For K2GaBO4 (F-43m), we look for the pressure that brings the maximum zone-centre phonon frequency without LO shift to 1056.8 cm⁻¹, allowing a deviation of 6.0 cm⁻¹, and we do so by running r2SCAN calculations in the unnamed code. The only settings at which we can run the calculation are 0, 2.5, 5 and 7.5 GPa.

At 0 GPa, the first calculation gives a value of 1042.0 cm⁻¹.

The first run was made at one end of the range of settings, and its value came out too low. Only settings on one side of it are left to try, so we turn next to 5 GPa, which gives 1097.3 cm⁻¹.

By a linear estimate from the last two runs, the target should lie at about 1.3 GPa. The run at 2.5 GPa, the nearest setting available, gives 1070.5 cm⁻¹.

The search ends without a setting that hits the target. The results for the neighbouring settings 0 GPa and 2.5 GPa bracket 1056.8 cm⁻¹, but neither lies within the tolerance. Interpolating linearly between them, the target would be reached at about 1.3 GPa, while the closest actual result is that of 2.5 GPa, 1070.5 cm⁻¹.

To summarise the procedure, the table lists every run described so far, in the sequence in which it was performed.

```
pressure (GPa)  max. phonon at Γ, no LO shift (cm⁻¹)
0                                             1042.0
5                                             1097.3
2.5                                           1070.5
```